This search asks which biaxial strain in the (0001) plane gives Zr2SN2 (P-3m1) a volume per atom of 14.60 Å³, to within 0.03 Å³. Each step is a PBEsol calculation in Quantum ESPRESSO 7.5. Only the settings -1, 0, +1 and +2 % are available for calculation.

Starting at 0 %, we get 14.25 Å³. The value so far is too low. Since stretching a crystal usually gives it more volume, the next run moves to +2 %, which gives 14.59 Å³. That is within the tolerance, so the search stops here.